The goal is to find the pressure at which the lattice parameter b of MoAsI (Pnma) comes to 3.357 Å, give or take 0.004 Å. The tool for this is PBE+D3(BJ), run in VASP. Runs were possible at a fixed set of values, namely 0, 2, 4 and 6 GPa.

The search begins at 0 GPa, which gives 3.414 Å. A known effect guides the next step: pressure usually shortens the lattice parameters. The value so far is too high. So the search moves to 4 GPa. That run gives 3.356 Å. It lies within the tolerance of the target. No further run is needed.